### Tuning the band gap of AsI3 (R-3) by adjusting the pressure

The aim here is to find the pressure at which AsI3 (R-3) has a band gap of 2.11 eV, give or take 0.01 eV, using calculations with PBEsol+D3 in GPAW. The structures used here come from an earlier relaxation with r2SCAN+D3(BJ), a different method from the one used for the values. Any answer has to come from a short list, since runs are available at 0, 0.5, 1 and 1.5 GPa and nowhere in between.

The opening run is made at 1.5 GPa and returns 1.88 eV. The search began at an extreme setting, and the result came out too low. That leaves settings on one side only. Trying 1 GPa next gives 1.94 eV.

A linear estimate from the last two runs points to roughly −0.42 GPa, so the next run is at 0 GPa, the nearest available, giving 2.11 eV. The result is within the tolerance, so the search finishes after three runs.